**On the elastic constant C11 of crystals with the rock-salt structure and the search for a target value**

Among 8 crystals with the rock-salt structure, we seek one with an elastic constant C11 of 322.68 GPa within 20.00 GPa. The elastic constant C11 is calculated for one candidate at a time with r2SCAN+rVV10 in VASP 6.6.1. Previously calculated values of the volume per atom are available for all candidates and are reported in the table that follows.

<table>
<tr><th>candidate</th><th>volume per atom (Å³)</th></tr>
<tr><td>RbH</td><td>26.370</td></tr>
<tr><td>ZrAs</td><td>20.216</td></tr>
<tr><td>EuTe</td><td>34.232</td></tr>
<tr><td>YBi</td><td>31.207</td></tr>
<tr><td>ZrC</td><td>13.024</td></tr>
<tr><td>HfN</td><td>11.428</td></tr>
<tr><td>VN</td><td>8.638</td></tr>
<tr><td>ZnO</td><td>9.697</td></tr>
</table>

Within crystals with the rock-salt structure, a larger volume per atom has mostly been found together with a lower elastic constant C11 in previous results, and this observation informs which candidate is examined next.

For the first candidate, EuTe, the calculation yields 105.21 GPa. The value lies below the target. The next candidate, ZrAs, has a smaller volume per atom of 20.216 Å³ and gives 314.82 GPa. Accordingly, this is the crystal in question, and the search ends here.